The task is to pick out, from 13 crystals that contain gallium, one that has an effective hole mass of 1.12 mₑ within 0.05 mₑ. We calculate the effective hole mass for a single candidate at a time with r2SCAN, run in VASP. Before these calculations, the crystal structures had already been relaxed with a different method, PBE. The band gap of each candidate is already known from earlier calculations, and the table below lists it.

```
candidate,structure,band gap (eV)
Al3Ga2BN6,P3m1,3.3
Al2GaIn2Sb5,Cm,0.5
AlGaO3,R3c,4.3
NbGaO4,Cmmm,2.0
GaAgSeS,Pc,0.8
Al3Ga4InN8,Cm,2.2
Al2Ga2InAs5,Cm,1.0
Y2GaInO6,P-6m2,2.7
Y2AlGaO6,R-3,5.5
SrLuGaO4,I4mm,4.2
Al2Ga2As3N,C2,0.7
Al2GaBN4,P3m1,3.7
YAlGa4N6,P3m1,2.1
```

Earlier results for crystals that contain gallium show that those with a larger band gap mostly have a larger effective hole mass as well, and we can use this to guide our choice. To get started, we calculate Al2Ga2As3N and obtain 0.20 mₑ. To bring the value up toward the target, we pick a crystal with a larger band gap, namely Al2GaBN4 with 3.7 eV. It yields 0.66 mₑ. That falls short of the target, so we move to a larger band gap and calculate Y2AlGaO6 (5.5 eV). The result is 1.10 mₑ. That is close enough to 1.12 mₑ, which makes this crystal the one we wanted. We needed three runs to find it.